### Matching a target gap between filled and empty levels within point defects in crystals that contain oxygen

We search 9 point defects in crystals that contain oxygen for a gap between filled and empty levels of 2.6 eV, within 0.1 eV, with one HSE12 calculation in the unnamed code per candidate. The table lists the change in volume per atom of each candidate from previous calculations.

```
candidate  crystal structure                      defect  change in volume (%)
GaCuO2                Pna2_1  Al-doped, cell of 32 atoms                  -0.7
Ca2Ta2O7               Fd-3m   P-doped, cell of 44 atoms                   3.1
Zr3TiO8                P-43m  Bi-doped, cell of 48 atoms                   1.9
Ca3SnO                 Pm-3m  Si-doped, cell of 40 atoms                  -1.0
Ga2O3                   C2/m   P-doped, cell of 40 atoms                   2.2
Zn2BiSbO6                R-3  Se-doped, cell of 30 atoms                   8.7
BaGeB2O6                 R-3                    12.5% Al                   2.0
LaCuO2                  R-3m                    12.5% Cd                   1.6
ZnO                rock salt  Se-doped, cell of 54 atoms                   3.4
```

Previous results for point defects in crystals that contain oxygen link a larger change in volume per atom mostly to a larger gap between filled and empty levels, and the choice is based on this.

1. For the first candidate, LaCuO2 with 12.5% Cd, the gap between filled and empty levels is 0.9 eV.
2. Being too low, the result calls for a larger change in volume per atom. Se-doped ZnO, with 3.4 %, gives 2.6 eV.

This crystal matches the target of 2.6 eV within tolerance and is the one sought, found after two runs.